# Finding a target ionisation energy among films that contain zinc

Among 14 films that contain zinc, I searched for an ionisation energy of 4.656 eV within 0.060 eV, running r2SCAN in VASP for one candidate at a time. Before these calculations, all crystal structures were relaxed with PBEsol. For reference, here is the band gap of every candidate, taken from earlier calculations:

| candidate | crystal structure | film | band gap (eV) |
|---|---|---|---|
| Zn2SO(110) | P4/mmm | 9.5 Å | 1.07 |
| ZnSnSb2(110) | I-42d | 8.9 Å | 0.18 |
| Zn3Hg3Se4S2(100) | – | 11 Å, S at the surface | 1.31 |
| Sr2Zn2SbAsF2(100) | – | 8 Å, Sb at the surface | 0.74 |
| Mg10Zn3Sn2O15(100) | – | 13 Å, Sn at the surface | 1.09 |
| ZnO(110) | zinc blende | 9.7 Å | 1.55 |
| ZnSe(110) | zinc blende | 12.0 Å | 2.31 |
| LiZn2CuP2(110) | – | 8 Å, Cu at the surface | 0.95 |
| Zn2CdHgS4(010) | Cm | 9.9 Å | 2.03 |
| BaZnF4(110) | Cmc2_1 | 8.0 Å | 5.26 |
| TiZnO3(0001) | R-3 | 4.6 Å | 3.22 |
| ZnCd2Te2S(11-20) | P3m1 | 8.6 Å | 1.94 |
| MgZnO2(100) | Pmmn | 9.0 Å | 1.36 |
| ZnSnN2(11-20) | P3m1 | 3.4 Å | 1.06 |

The choice is guided by earlier results for films that contain zinc, where a larger band gap mostly came with a higher ionisation energy.

Zn3Hg3Se4S2(100) first: 5.888 eV. That is above target. Next is Sr2Zn2SbAsF2(100), with a smaller band gap of 0.74 eV. Result: 3.348 eV. Fitting a line through the last two results gives a band gap of roughly 1.03 eV. Of the remaining crystals, ZnSnN2(11-20) comes closest with 1.06 eV, and gives 5.598 eV. A linear estimate through the last two runs gives about 0.93 eV in band gap. The closest candidate not yet run is LiZn2CuP2(110), at 0.95 eV. It gives 4.665 eV. That is close enough to 4.656 eV to be within the tolerance, so this crystal is the one sought.